**The mean nearest-neighbour distance of BaTaO3 (cubic perovskite) as a function of biaxial strain in the (111) plane: locating a target value**

The aim here is to find the biaxial strain in the (111) plane at which the mean nearest-neighbour distance of BaTaO3 (cubic perovskite) comes to 2.242 Å, within 0.001 Å. Each step is a MACE-MPA-0 calculation run in MACE. Calculations are available only at -2, -1, 0, +1 and +2 %, so the answer has to be one of these settings.

The first run, at 0 %, gives 2.238 Å. Because stretching a crystal usually moves its atoms apart and the current value is too low, the search moves to +1 %. The result there is 2.242 Å. This is within the tolerance, so the search ends here.